The volume per atom of ZrPtS4 (P2/m) is to be brought to 20.072 Å³, within 0.030 Å³, by adjusting the biaxial strain in the (100) plane. All runs use rev-vdW-DF2 in CP2K 2026.2. Results can be obtained at -3, -2, -1 and 0 %. Intermediate or additional settings are not available.

The run at −2 % returns 19.829 Å³. At this stage the result is too low. It is known that stretching a crystal usually gives it more volume. The search therefore moves to 0 %, where the value is 20.288 Å³. From the last two runs, a linear estimate puts the target at approximately −0.9 %. The nearest setting that can be used is −1 %, which gives 20.062 Å³. This meets the target within the tolerance. The search concludes after three runs.

The runs described above are collected in the table that follows, ordered as they were performed.

```
strain (%)	volume per atom (Å³)
-2	19.829
0	20.288
-1	20.062
```